Among 12 films that contain arsenic, I looked for one with an ionisation energy of 5.11 eV, within 0.03 eV, calculating one at a time with PBE in the unnamed code.

For each candidate, the band gap is known from previous calculations:

\begin{tabular}{lrrr}
\hline
candidate & crystal structure & film & band gap (eV) \\
\hline
In5AsP4(11-20) & R3m & 4.2 Å & 1.8 \\
Al2Ga3AsP4(11-20) & R3m & 7.9 Å & 1.3 \\
Al4Ga6Sb5As5(11-20) & – & 9 Å, As at the surface & 0.7 \\
CdAs(001) & Pbca & 12.3 Å & 0.4 \\
GaInAsP(010) & Cm & 10.3 Å & 1.1 \\
Al3Ga3Sb2As4(010) & Cm & 12.5 Å & 0.7 \\
Al2Ga2SbAs3(11-20) & R3m & 10.4 Å & 0.7 \\
AlBAs2(11-20) & R3m & 16.7 Å & 0.3 \\
Ga4SbAs2P(010) & Cm & 8.2 Å & 1.0 \\
CsVAs2Te7(100) & C2 & 5.3 Å & 0.3 \\
Ca4LiGaAs4(010) & Cm & 6.4 Å & 0.4 \\
Ga5In10As11P4(11-20) & – & 11 Å, P at the surface & 0.7 \\
\hline
\end{tabular}

To choose, I relied on what earlier results show for films that contain arsenic: where the band gap is larger, the ionisation energy is mostly higher too.

First up was Al3Ga3Sb2As4(010), with a result of 4.70 eV. The value was below the target. Going to a larger band gap meant GaInAsP(010), at 1.1 eV, which gave 5.10 eV. The target is met by GaInAsP(010), with 5.10 eV, and the search needed two runs.